# Effect of strain along [0001] under uniaxial stress on the density of VGaC2 (P3m1)

The search determines the strain along [0001] under uniaxial stress at which the density of VGaC2 (P3m1) reaches 5.13 g/cm³ to within 0.01 g/cm³, using PBEsol calculations in the unnamed code. Results are available solely for 0, +1.5, +3 and +4.5 %.

Run one, at 0 %, gives 5.22 g/cm³. The value so far is too high. Since stretching a crystal usually lowers its density, the next run uses +3 %, which gives 5.13 g/cm³. As this lies within the tolerance, no further runs are needed. The search took two runs.